Here the task is to tune the shear strain between [11-20] and [1-100] until the band gap of CsCdBr3 (P6_3/mmc) is 3.912 eV, within 0.006 eV. The runs are done with HSE06@PBE in GPAW. The structures used here come from an earlier relaxation with PBEsol. Keep in mind that runs exist for 0, +1.8, +3.6 and +5.4 % only.

The first run, at 0 %, gives 4.030 eV. With +3.6 %, the next run gives 3.955 eV. This is the only direction left, because the first run used the last setting at one end of the range and its value was too high.

Fitting a straight line through the last two runs gives about +5.7 % for the target. The next run is therefore at +5.4 %, the nearest available setting, and gives 3.913 eV. This is within the tolerance, so the search ends here.